Si3N4 (I-43d): finding the biaxial strain in the (111) plane that gives a chosen volume per atom

At what biaxial strain in the (111) plane does the volume per atom of Si3N4 (I-43d) reach 9.65 Å³, within 0.02 Å³? Calculations with PBE in VASP answer this question. The settings open to calculation are -1.5, -1, -0.5 and 0 %.

Starting at 0 %, we obtain 9.75 Å³. The value so far is too high. It is known that stretching a crystal usually gives it more volume. The next setting is therefore -1 %, on the side this points to. It gives 9.60 Å³.

By a linear estimate, the target lies at about -0.67 %. The closest setting we can use is -0.5 %, which gives 9.68 Å³. The results for -1 % and -0.5 % enclose the target of 9.65 Å³. These two settings are adjacent among those available. Neither is close enough to the target. The better of the pair is -0.5 %, at 9.68 Å³. A straight line through both results crosses the target at roughly -0.69 %.